The question is at which biaxial strain in the (001) plane the volume per atom of Ga2CdSe4 (I-4) reaches 26.75 Å³. A tolerance of 0.02 Å³ is allowed. Calculations with PBE in VASP 6.6.1 answer it. Only the following settings can be computed: -1.5, -1, -0.5 and 0 %.

The search begins at 0 %. This gives 27.01 Å³. The value so far is too high. We know that stretching a crystal usually gives it more volume. The next setting is therefore -0.5 %. It gives 26.89 Å³. The linear estimate from the last two runs is about -1.08 %. We run the nearest setting, -1 %. The result is 26.76 Å³. This matches the target of 26.75 Å³ within the tolerance. The search ends after three runs.

Each run described above appears once in the next table. The rows follow the order of the calculations.

| strain (%) | volume per atom (Å³) |
|---|---|
| 0 | 27.01 |
| -0.5 | 26.89 |
| -1 | 26.76 |